# Searching single layers that contain iodine for a chosen minimum direct gap

This search goes through 12 single layers that contain iodine to find a minimum direct gap of 2.505 eV, within 0.040 eV. One candidate is calculated at a time, using PBE in VASP. Known values of the mean nearest-neighbour distance, from earlier calculations, are listed for each candidate below.

| candidate | mean nearest-neighbour distance (Å) |
|---|---|
| CuAgI2 | 2.71 |
| GaI3 | 2.82 |
| SnI2 | 3.22 |
| CdHgI4 | 3.04 |
| Zn2IN | 2.16 |
| IO3 | 1.87 |
| GeSnI4 | 3.08 |
| SnPbI4 | 3.23 |
| AlI3 | 2.78 |
| SbI3 | 3.06 |
| CdI2 | 3.04 |
| InI3 | 2.96 |

For single layers that contain iodine, earlier results show that the minimum direct gap is mostly larger where the mean nearest-neighbour distance is larger. This helps in choosing which candidate to try.

AlI3 is calculated first. The result is 2.453 eV.

Since the value is too low, GaI3 is chosen next for its larger mean nearest-neighbour distance, 2.82 Å. It gives 1.466 eV.

This is against the rule of thumb: GaI3 lies further from the target. Other factors besides the mean nearest-neighbour distance matter. The search continues. Since the value is too low, SnPbI4 is chosen next for its larger mean nearest-neighbour distance, 3.23 Å. It gives 2.522 eV.

This crystal meets the target, which ends the search after three runs.